**Tuning the band gap of ZrGe2N4 (R3m) through the strain along [0001] under uniaxial stress**

This search concerns ZrGe2N4 (R3m). We want its band gap to come to 0.83 eV, within 0.01 eV, by choosing the strain along [0001] under uniaxial stress. Each setting is calculated with PBEsol in ABINIT. The runs are limited to -1.5, 0, +1.5 and +3 %.

A first run at 0 % gives 0.93 eV. The result is above the target. We do not yet know the direction. A second run at -1.5 % gives 1.03 eV. The last two runs give a linear estimate of about +1.5 %. The nearest available setting is +1.5 %. There we get 0.83 eV. This value is close enough to the target. No further runs are needed.